Which of 14 films that contain gallium has an ionisation energy of 5.54 eV, within 0.06 eV? I calculated the ionisation energy with PBE in Quantum ESPRESSO 7.5, one candidate at a time. The table below lists the mean nearest-neighbour distance of each candidate, taken from earlier calculations.

<table>
<tr><th>candidate</th><th>crystal structure</th><th>film</th><th>mean nearest-neighbour distance (Å)</th></tr>
<tr><td>Al3GaIn2N6(10-10)</td><td>P31m</td><td>9.9 Å</td><td>1.92</td></tr>
<tr><td>GaIn2As2P(11-20)</td><td>P3m1</td><td>8.4 Å</td><td>2.51</td></tr>
<tr><td>GaInAsN(11-20)</td><td>P3m1</td><td>7.4 Å</td><td>2.17</td></tr>
<tr><td>Sc2GaN3(10-10)</td><td>P-3m1</td><td>10.9 Å</td><td>2.06</td></tr>
<tr><td>Al2GaInP4(010)</td><td>Cm</td><td>6.0 Å</td><td>2.38</td></tr>
<tr><td>ScGaO3(100)</td><td>C2/m</td><td>6.3 Å</td><td>1.90</td></tr>
<tr><td>GaN(110)</td><td>zinc blende</td><td>4.8 Å</td><td>1.89</td></tr>
<tr><td>Ga3AlN4(010)</td><td>Cm</td><td>8.0 Å</td><td>1.89</td></tr>
<tr><td>Ga2BiP(11-20)</td><td>R3m</td><td>6.3 Å</td><td>2.49</td></tr>
<tr><td>AlGaInP3(010)</td><td>Cm</td><td>4.0 Å</td><td>2.35</td></tr>
<tr><td>Ga2AsP(110)</td><td>Pmc2_1</td><td>3.4 Å</td><td>2.35</td></tr>
<tr><td>AlGa2B2P5(11-20)</td><td>R3m</td><td>3.6 Å</td><td>2.08</td></tr>
<tr><td>InGaZnO4(11-20)</td><td>R3m</td><td>8.4 Å</td><td>1.97</td></tr>
<tr><td>Al2Ga2InAs5(010)</td><td>Cm</td><td>6.2 Å</td><td>2.49</td></tr>
</table>

For films that contain gallium, earlier results indicate that a larger mean nearest-neighbour distance mostly goes with a smaller value of ionisation energy, and I chose the candidates with this in mind.

My first calculation was for Sc2GaN3(10-10). The result is 4.33 eV. The result lies below the target, so the next candidate was GaN(110), with a smaller mean nearest-neighbour distance of 1.89 Å. Its result is 5.56 eV. This crystal meets the target of 5.54 eV, and I ended the search here.